# Finding the strain along [001] under uniaxial stress that gives W3Mo5N8 (C2/m) the wanted density

For W3Mo5N8 (C2/m), we search for the strain along [001] under uniaxial stress that gives a density of 11.625 g/cm³ within 0.010 g/cm³, calculating each setting with PET-OMat-S in UPET 0.3.1. Keep in mind that calculations are available only at -2, -1, 0, +1 and +2 %, so the answer has to be one of these settings.

Starting at −1 %, we find 11.803 g/cm³. So far the result is too high. Recall that stretching a crystal usually lowers its density. Following that, we try +1 % next and obtain 11.687 g/cm³. Drawing a straight line through the last two results, we expect the target at about +2.1 %. The nearest setting we can use is +2 %, and it gives 11.631 g/cm³. This is within the tolerance, so the search stops here.

All runs discussed so far are collected below in the order in which they were made.

| strain (%) | density (g/cm³) |
|---|---|
| −1 | 11.803 |
| 1 | 11.687 |
| 2 | 11.631 |